### Tuning the electron affinity of LiBr (wurtzite) by thickness of a film with (10-10) faces

Target: an electron affinity of 2.78 eV for LiBr (wurtzite), within 0.02 eV. Setting: thickness of a film with (10-10) faces. Method: LDA in PySCF 2.15.1. Structural relaxation was done separately, with PBEsol. Calculations are available only at 3.6, 7.2, 10.7 and 14.3 Å.

We start at 14.3 Å. This gives 2.84 eV.

The search began at an end of the available settings. That result exceeds the target. The next candidate is 10.7 Å, on the only side left. It yields 2.79 eV. It matches the target of 2.78 eV within the tolerance. No further runs are needed.